At what share of Ga replaced by Al does the volume per atom of GaN (zinc blende) come to 11.011 Å³, within 0.040 Å³? This is settled by calculations with the unnamed code using PBEsol. In practice this question can only be addressed at 0, 37.5, 50, 75 and 100 %, since these are the only settings at which runs are possible.

The opening run is made at 75 % and returns 10.700 Å³. The first value undershoots, and to learn which way to proceed a run at 37.5 % is added, which gives 11.034 Å³.

This value is within the tolerance of the target, so no further runs were needed, and the search was complete after two runs. An interpolation between the runs places the exact value of 11.011 Å³ at about 40.1 %.